Selection of a crystal from crystals of four elements for a set minimum direct gap

The question addressed was which of 9 crystals of four elements would have a minimum direct gap of 5.1 eV with a tolerance of 0.1 eV. Calculations with RPBE in SIESTA were performed on one candidate at a time. Structural relaxation had been carried out separately, with PBE, prior to these calculations. The candidates are listed below together with their mean atomic mass, which was known in advance.

| candidate | mean atomic mass (u) |
|---|---|
| Ca2ScTaO6 (I4/m) | 40.21 |
| Li16Ta2N8O (R-3) | 22.26 |
| Y2SiGeO7 (Cm) | 35.50 |
| HfSnPb2O6 (P4mm) | 80.76 |
| BaHfAl2O6 (R32) | 46.58 |
| Ba2TiSnO6 (P4/mmm) | 53.72 |
| LiGeBO4 (I-4) | 22.05 |
| Al2GaInO6 (R3) | 33.45 |
| Ga2In3As2P3 (Imm2) | 72.67 |

For crystals of four elements, previous results indicated that the mean atomic mass and the minimum direct gap mostly moved in opposite directions, those with a higher mean atomic mass having a smaller minimum direct gap. This informed the selection.

Starting with Ga2In3As2P3, the calculation gave 0.4 eV. As the value fell short of the target, the next candidate was LiGeBO4, whose mean atomic mass was lower at 22.05 u. The result was 5.0 eV. With this result the search was complete, as the crystal met the target.